We look for the uniaxial strain along z that gives WS2 (P6_3/mmc) an energy above the undeformed crystal of 2.5 meV/atom, within 0.2 meV/atom. Each run is a PBE+D3(BJ) calculation in the unnamed plane-wave code. Runs were possible at a fixed set of settings only. These were -3, -2.4, -1.2 and -0.6 %.

We start at -1.2 %. The result is 0.5 meV/atom. It is known that the energy rises as the crystal is deformed further. With the value too low, the search turns to -3 %. The result there is 3.8 meV/atom. The target lies between the results at -3 % and -1.2 %. So we try -2.4 %, which lies in between. It gives 2.4 meV/atom. That meets the target of 2.5 meV/atom, so the search is over.